**Dependence of the minimum direct gap of MgGeN2 (R-3m) on the biaxial strain in the (0001) plane and search for a target value**

For MgGeN2 (R-3m), the biaxial strain in the (0001) plane is sought at which a minimum direct gap of 2.997 eV is obtained, with a tolerance of 0.040 eV. All runs were carried out with PBEsol in VASP. Only the settings -1.5, 0, +1.5 and +3 % could be sampled in the runs.

At 0 %, a value of 2.829 eV is obtained. As the value is too low and one run gives no indication of the direction to take, the calculation is repeated at +1.5 %, yielding 2.660 eV. The last two runs define a straight line that meets the target near -1.5 %. The closest setting that can be used is -1.5 %, which gives 2.993 eV. The search ends at -1.5 %, which gives 2.993 eV and thus meets the target after three runs.